# Which of the crystals of space group P-43m reaches the wanted Young's modulus

Task: among 14 crystals of space group P-43m, find one whose Young's modulus is 51 GPa, within 2 GPa. The Young's modulus comes from SevenNet-0 calculations in SevenNet, done one at a time.

For each candidate, the volume per atom is already known from previous calculations. The table lists these values.

<table>
<tr><th>candidate</th><th>volume per atom (Å³)</th></tr>
<tr><td>Zn4Te3Se</td><td>28.086</td></tr>
<tr><td>Hf4Ni4SiPb3</td><td>18.968</td></tr>
<tr><td>Zn3CdTe4</td><td>31.139</td></tr>
<tr><td>Na3LuCdSe4</td><td>29.483</td></tr>
<tr><td>Ti4NiPt3Ge4</td><td>17.277</td></tr>
<tr><td>Li2Zn3Te4</td><td>27.546</td></tr>
<tr><td>Ti4Ni3PtGe4</td><td>15.932</td></tr>
<tr><td>Y4ZnAs4O</td><td>22.680</td></tr>
<tr><td>GaIn3Sb4</td><td>34.908</td></tr>
<tr><td>Cd4SeS3</td><td>27.163</td></tr>
<tr><td>V4Fe4BiSb3</td><td>16.740</td></tr>
<tr><td>Ga4Sb3P</td><td>27.420</td></tr>
<tr><td>Zn3CdSe4</td><td>25.128</td></tr>
<tr><td>Si5Ge3</td><td>21.509</td></tr>
</table>

In crystals of space group P-43m, as earlier results show, the Young's modulus mostly falls as the volume per atom rises: a larger volume per atom goes with a lower Young's modulus. This guides the search.

The first calculation, for Li2Zn3Te4, gives 35 GPa.

Too low. The search moves to a smaller volume per atom and takes Zn3CdSe4 (25.128 Å³). Its result is 50 GPa.

This crystal meets the target, which ends the search after two runs.